Here's a search for the pressure at which KBiO2 (R-3m) has a band gap of 1.046 eV (tolerance 0.005 eV). All runs are PBE+D3, done in SIESTA 5.4.2. Keep in mind that runs are only possible at 0, 2.5, 5 and 7.5 GPa, so the answer has to be one of those settings.

Starting at 0 GPa, the result is 0.949 eV.

Since the first run used an extreme setting and its value was too low, the search can only move one way from there. The next run, with 2.5 GPa, gave 0.989 eV.

The linear estimate from the last two runs is about 6.1 GPa. I used the nearest available setting, 5 GPa, and got 1.020 eV.

From the last two runs, a linear estimate gives about 7.1 GPa. The next run is at 7.5 GPa, the closest setting available, and it gives 1.046 eV.

That sits within the tolerance of the target, so no further runs are needed. Total: four runs.